PBEsol calculations in VASP 6.6.1 locate the biaxial strain in the (0001) plane that gives Zr2SnC (P6_3/mmc) an in-plane stress of −3.812 GPa, within 0.400 GPa. The setup permits calculations at -1.5, -0.75, +0.75 and +1.5 % and at no other settings.

We start at +1.5 % and obtain 3.669 GPa. The current result is too high, and more stretching needs more tensile stress. The search therefore tries +0.75 % next and obtains 1.798 GPa. A linear estimate from the last two results points to roughly −1.50 %, so the next run goes to −1.5 %, the closest available setting, and returns −3.603 GPa. The result lies within the tolerance, which ends the search after three runs.